**The band gap of crystals of two elements: a search for a given value**

To identify which of 11 crystals of two elements reaches a band gap of 1.506 eV within 0.200 eV, the band gap is calculated candidate by candidate with PBE+D3 as implemented in VASP. The calculations were carried out on structures that had already been relaxed with PBEsol.

For all candidates the mean atomic mass is available beforehand, as given below.

```
candidate	structure	mean atomic mass (u)
Ga2O3	R-3c	37
Sr3As4	Fdd2	80
ZnS	wurtzite	49
SrTe	rock salt	108
Ge3Pb	P3m1	106
Si3N4	P6_3/m	20
ZnAl2	Immm	40
BaTe3	P-42_1m	130
GaP	zinc blende	50
Ga2O3	C2/m	37
Si3N4	P31c	20
```

Among crystals of two elements, a higher mean atomic mass has been found in earlier results to go mostly with a smaller band gap, and the selection was guided accordingly. For BaTe3, the first crystal calculated, the band gap comes out as 0.721 eV. This result is too low, so a crystal with a lower mean atomic mass is taken next: SrTe, with a mean atomic mass of 108 u. It gives 1.629 eV. This crystal is therefore the one that was sought, and the search was concluded after two runs.